Candidates among crystals of space group Cm that contain selenium with a prescribed shear modulus

Calculations with PET-OMat-S+D3(BJ) in UPET 0.3.1, performed for one candidate at a time, were used to find which of 15 crystals of space group Cm that contain selenium has a shear modulus of 33.7 GPa, within 0.8 GPa.

Below, the candidates are listed together with their volume per atom, taken from earlier calculations.

| candidate | volume per atom (Å³) |
|---|---|
| Sb4TeSe5 | 27.396 |
| WMo2Se6 | 19.787 |
| WMoSe3S | 19.307 |
| Zr2HfSe2S4 | 22.661 |
| Bi6Te3Se4S2 | 29.362 |
| Sn2Se3S | 25.058 |
| ScSb3Te2Se4 | 27.202 |
| ZrHf3SeS7 | 21.985 |
| Al2TeSe | 27.641 |
| GaIn3Se4 | 28.102 |
| Bi4AsTe3SeBr | 31.388 |
| Mo2TeSe3 | 20.974 |
| AlGa2In3Se3S3 | 25.203 |
| ZrHfSe3S | 23.739 |
| Mo2TeSeS2 | 19.425 |

The choice of the next candidate was based on earlier results for crystals of space group Cm that contain selenium, in which a larger volume per atom mostly accompanies a lower shear modulus.

For Mo2TeSeS2, the first candidate, the calculated shear modulus is 39.2 GPa.

Next, ZrHf3SeS7 was chosen for its larger volume per atom of 21.985 Å³, since the previous value was too high. It yields 27.4 GPa.

From the last two results, a straight line meets the target at a volume per atom of roughly 20.618 Å³. Among those left, Mo2TeSe3 is nearest with 20.974 Å³, and its result is 34.2 GPa.

The search among crystals stopped here, with the sought crystal identified after three runs.